We want to find the pressure at which NbSiAs (P4/nmm) has a density of 7.00 g/cm³, allowing 0.01 g/cm³ either way. Each run is a calculation with PBEsol in the unnamed plane-wave code. Runs are available at 0, 2, 4 and 6 GPa and at no other settings.

The first run, at 0 GPa, gives 6.84 g/cm³. A value that is too low can be corrected with some basic physics: pressure raises the density. So we move to 4 GPa. This gives 7.00 g/cm³. This result is close enough to the target, so the search stops after two runs.